Calculations with PBE in GPAW serve to find the share of S replaced by Se that brings the lattice parameter b of VReS4 (single layer) to 5.49 Å, to within 0.01 Å. Calculations are available only at 0, 25, 50, 75 and 100 %, so the answer must be chosen from these settings.

Starting at 0 % gives 5.43 Å.
The value from the first run, made at a limiting setting, falls below the target. The search therefore continues on the only side left, where 50 % gives 5.55 Å.
The last two points, joined by a straight line, meet the target at roughly 25 %. The closest available setting is 25 %, with a result of 5.49 Å.
The result is within the tolerance, which ends the search after three runs.